The aim is a density of 3.449 g/cm³ for Al2Ga3InP6 (Cm), within 0.006 g/cm³, and the biaxial strain in the (100) plane needed for it is determined by calculation (PBE, CP2K 2026.2). Only the settings 0, +0.8, +1.6 and +2.4 % are available for the runs.

A first run was made at +0.8 %, giving 3.530 g/cm³. It is known that stretching a crystal usually lowers its density. As the current value is too high, +2.4 % is chosen for the next run, and a value of 3.445 g/cm³ is obtained. The result lies within the tolerance of the target, and no further runs are made. In total, two runs were required. Interpolation between the runs places the exact value of 3.449 g/cm³ at about +2.325 %.